# Reaching a target density in CdSiAsP (Cc) by adjusting the share of Si replaced by Ge

The target is a density of 4.593 g/cm³ for CdSiAsP (Cc), with a tolerance of 0.030 g/cm³. Runs with PBEsol in VASP are made at different values of the share of Si replaced by Ge until it is met. The accessible settings are limited to 0, 25, 50, 75 and 100 %.

A first run at 100 % gives 5.131 g/cm³. The first run used an extreme setting, and its value was too high. Only settings on one side therefore remain. The next run uses 50 %. It gives 4.866 g/cm³. Since the last step fell short, the setting is pushed further to 25 %. The result is 4.728 g/cm³. A linear estimate based on the two most recent runs gives about 1 %. The nearest setting available is 0 %, and the result there is 4.585 g/cm³. This lies within the tolerance of the target, and the search ends.